Locating a crystal with a chosen energy above the bulk among sheets that contain oxygen

Using vdW-DF-C09 in SIESTA, we went through 12 sheets that contain oxygen one candidate at a time, looking for one with an energy above the bulk of 0.544 J/m², within 0.010 J/m². We start from the layer spacing values of the candidates, which earlier calculations have already provided.

| candidate | form | layer spacing (Å) |
|---|---|---|
| PtO2 | 4 layers | 3.912 |
| MgSn3O4 | 2 layers | 4.565 |
| CrClO | 2 layers | 7.594 |
| MoSnO5 | 2 layers | 6.839 |
| MgPb3O4 | 2 layers | 4.574 |
| MoO3 | 2 layers | 6.921 |
| SnO | 3 layers | 4.769 |
| Na2SnH6O6 | 2 layers | 4.359 |
| YIO | 2 layers | 9.013 |
| PbO | 2 layers | 4.894 |
| VBrClO | 3 layers | 6.009 |
| ZnMoO4 | 2 layers | 6.047 |

For sheets that contain oxygen, earlier results indicate that the energy above the bulk is mostly lower where the layer spacing is larger. We rely on this when choosing candidates.

The first candidate is MgPb3O4, with an energy above the bulk of 0.416 J/m².

Being below the target, this calls for a candidate with a smaller layer spacing. PtO2, at 3.912 Å, gives 0.654 J/m².

A straight line through the last two results puts the target at a layer spacing of about 4.218 Å. Of the candidates left, Na2SnH6O6 comes nearest, with 4.359 Å, and it gives 0.634 J/m².

The value lies above the target, so we move to MgSn3O4, whose larger layer spacing of 4.565 Å should help. It gives 0.548 J/m².

The result falls within the tolerance, so this is the crystal the search was after.